**Finding the biaxial strain in the (11-20) plane at which Zn2In2CdO6 (R3m) reaches a target strain normal to the plane**

We seek the biaxial strain in the (11-20) plane at which the strain normal to the plane of Zn2In2CdO6 (R3m) reaches -0.99 % within 0.20 %, using calculations with PBEsol in VASP 6.6.1. Runs exist for -1.6, -0.8, +0.8 and +1.6 % and for no other setting.

The calculation at +1.6 % comes first and gives -1.73 %. The result is too low. It is known that a crystal that is stretched in a plane usually gets thinner across it, which points to +0.8 %. The run at +0.8 % gives -0.89 %. This is within tolerance of the target, and the search ends. Interpolation between the runs places exactly -0.99 % at about +0.895 %.